## A wanted minimum direct gap among crystals that contain gallium

The search covers 10 crystals that contain gallium. Goal: a minimum direct gap of 6.521 eV, within 0.200 eV. Each candidate is run separately with PBE0@PBE in GPAW. These calculations used structures already relaxed with PBE.

Each candidate comes with a known mean atomic mass, as follows:

\begin{tabular}{lrr}
\hline
candidate & structure & mean atomic mass (u) \\
\hline
GaInP2 & Cm & 61.6 \\
AlGaInN3 & Cm & 42.3 \\
Al2Ga3InP6 & Cm & 47.0 \\
Al3GaAs3P & Cm & 50.8 \\
AlGa2P3 & P3m1 & 43.2 \\
Ga8As3P5 & Pm & 58.6 \\
Y2GaInN4 & P-42m & 52.3 \\
CaYGaO4 & I4mm & 37.5 \\
LaGa2BiO6 & P4/mmm & 58.3 \\
Li2AlGaO4 & C2/m & 21.8 \\
\hline
\end{tabular}

Earlier results for crystals that contain gallium show that a higher mean atomic mass mostly goes with a smaller minimum direct gap. This guides the choice.

AlGaInN3 comes first, with a minimum direct gap of 2.899 eV. Below target, so Li2AlGaO4 is chosen for its lower mean atomic mass of 21.8 u. It yields 7.212 eV. Too high. A crystal with a higher mean atomic mass comes next: CaYGaO4, at 37.5 u. It gives 6.572 eV. That matches 6.521 eV within the tolerance, so this is the crystal.